Calculations with PET-OMAD-S in UPET are used to determine the biaxial strain in the (0001) plane at which the in-plane stress of MgScGaO4 (R3m) equals 4.580 GPa, within 0.500 GPa. Runs can be performed at -1.6, -0.8, +0.8 and +1.6 %, and at no other setting.

The first run, at -0.8 %, gives -2.353 GPa.

It is known that more stretching needs more tensile stress. As the value was too low, the search moved to +1.6 %, and the result was 4.246 GPa. The deviation from the target is within the tolerance. The search therefore ends.